### Finding the biaxial strain in its plane that gives Ge2TeSe (single layer) the wanted ionisation energy

I searched for the biaxial strain in its plane that gave Ge2TeSe (single layer) an ionisation energy of 5.098 eV within 0.040 eV, calculating each setting with HSE06@PBE in GPAW 26.7.0. Before these runs, the structures had already been relaxed with r2SCAN+rVV10. Runs were possible at 0, +1.5, +3 and +6 % and at no other settings.

Starting at +1.5 %, I got 4.560 eV.

The result fell short of the target, and I did not yet know which way to go, so I ran +6 % next to find out. It gave 5.125 eV.

With that run inside the tolerance, the search was complete after two runs.